Density across crystals of two elements: a screening study

Among 10 crystals of two elements, the search is for one with a density of 5.230 g/cm³ within 0.200 g/cm³, using SCAN calculations in VASP, one candidate at a time.

Known in advance, the mean atomic mass of the candidates is shown below.

| candidate | structure | mean atomic mass (u) |
|---|---|---|
| BAs | zinc blende | 43 |
| MgO | WC type | 20 |
| AlN | wurtzite | 20 |
| CoO | rock salt | 37 |
| ZrS | rock salt | 62 |
| TlB | zinc blende | 108 |
| Al2Pt | antifluorite | 83 |
| AlN | P6_3/mmc | 20 |
| TiAu | WC type | 122 |
| ScSi | rock salt | 37 |

Guiding the choice is a trend seen in earlier results for crystals of two elements, where a higher mean atomic mass mostly goes with a higher density.

1. First in line is TlB, whose density is 9.074 g/cm³.
2. Since the result is above the target, the next candidate has a lower mean atomic mass. The choice is ZrS (62 u), which gives 5.767 g/cm³.
3. A straight line through the last two results puts the target at a mean atomic mass of about 55 u. Of those left, BAs comes nearest (43 u), and it gives 5.219 g/cm³.

That value lies close enough to 5.230 g/cm³, and this crystal ends the search after three runs.